Memo: strain along [001] under uniaxial stress needed to reach a target transverse strain for Fe3Pt (Cu3Au type)

To find the strain along [001] under uniaxial stress that brings the transverse strain of Fe3Pt (Cu3Au type) to 0.844 % (within 0.090 %), a series of PET-OMat-S calculations was run in UPET. Runs are available only at -2, -1, +1 and +2 %.

Starting at +1 % yields -0.433 %. The value so far is too low. Since a crystal that is stretched in one direction usually shrinks across it, the next run moves to -2 %, which gives 0.873 %. That is within tolerance of the target, so the search stops here.